Here is how I searched the 14 crystals of space group Pm for one with a transverse speed of sound of 2.928 km/s, to within 0.060 km/s. Each transverse speed of sound was calculated separately with PET-OMat-S in UPET 0.3.1. From earlier calculations, the volume per atom of each candidate is already known, as the table below shows.

| candidate | volume per atom (Å³) |
|---|---|
| Cd10Te3Se5S2 | 30.959 |
| Pd3PtSi4 | 15.151 |
| TiNiWMoGe8 | 16.288 |
| Ni3RuSi2Ge2 | 13.312 |
| Mg4Cd4Te5Se3 | 32.626 |
| Pd2PtRuSi4 | 14.794 |
| Ir4Si3Ge | 14.935 |
| CoPt2RuSi4 | 14.053 |
| Sc3AlGa4As8 | 25.794 |
| Co2AuPdGe4 | 15.459 |
| Al3In5Sb6As2 | 32.164 |
| ZrHfNbNiSi4 | 15.732 |
| CoPt2IrSi4 | 14.257 |
| Ti2V2NiSi3 | 13.908 |

The choice was guided by earlier results for crystals of space group Pm, where those with a larger volume per atom mostly have a lower transverse speed of sound.

I started with Pd3PtSi4, whose transverse speed of sound came out at 2.625 km/s.

Since the result was below the target, I moved to Ti2V2NiSi3, with a smaller volume per atom of 13.908 Å³, and got 3.979 km/s.

On a straight line through the previous two points the target falls at a volume per atom of about 14.873 Å³. Taking the nearest candidate left, Ir4Si3Ge (14.935 Å³), gave 2.484 km/s.

Being too low, the result pointed to a crystal with a smaller volume per atom. That was CoPt2RuSi4, at 14.053 Å³, with a result of 2.944 km/s.

That matches 2.928 km/s, so this crystal is the one the search was after.